Biaxial strain in the (0001) plane as a control on the maximum zone-centre phonon frequency without LO shift of LiNbO2 (P6_3/mmc)

At which biaxial strain in the (0001) plane does the maximum zone-centre phonon frequency without LO shift of LiNbO2 (P6_3/mmc) come to 697.9 cm⁻¹, within 2.0 cm⁻¹? Calculations with WC in SIESTA are used to answer this. Only the settings -0.5, 0, +0.5 and +1 % were available for the runs.

At 0 %, the first run yields 703.0 cm⁻¹. The result lies above the target. To find out which way to move, the next run is made at -0.5 %, which gives 710.9 cm⁻¹. A straight line through the last two runs reaches the target at about +0.32 %. The nearest available setting is +0.5 %, which gives 695.2 cm⁻¹. Since the target of 697.9 cm⁻¹ falls between the results for 0 % and +0.5 %, and no setting lies between these two, no run can meet the tolerance. Setting +0.5 % gives the closest value, 695.2 cm⁻¹. Interpolating linearly, the target would be reached at about +0.33 %.